Which biaxial strain in the (111) plane gives the target minimum optical phonon frequency in AlN (zinc blende)

Which biaxial strain in the (111) plane gives AlN (zinc blende) a minimum optical phonon frequency of 634 cm⁻¹, within 3 cm⁻¹? This is found by calculation, with vdW-DF-C09 in SIESTA 5.4.2. The choice is restricted to -2, -1, +1 and +2 %.

First run at −1 %: the result is 664 cm⁻¹. Too high. The direction is not yet known, so a second run is made at +1 %. It gives 633 cm⁻¹. The result is within the tolerance. The search is complete after two runs. Interpolated between runs, the value would be exactly 634 cm⁻¹ at about +0.94 %.